The question for ZnNi3O4 (R-3m) is at which biaxial strain in the (0001) plane its in-plane stress reaches -9.022 GPa, within 0.800 GPa. We answer it with rigid-ion Morse calculations in LAMMPS. Only the settings -2, -1, +1 and +2 % are available for runs.

The first run, at +1 %, gives 3.740 GPa.

Our current value was too high. Physics helps here: more stretching needs more tensile stress. That fixes the side of the next setting, -2 %, and the run there gave -8.499 GPa.

That meets the target of -9.022 GPa within the tolerance, which ends the search after two runs.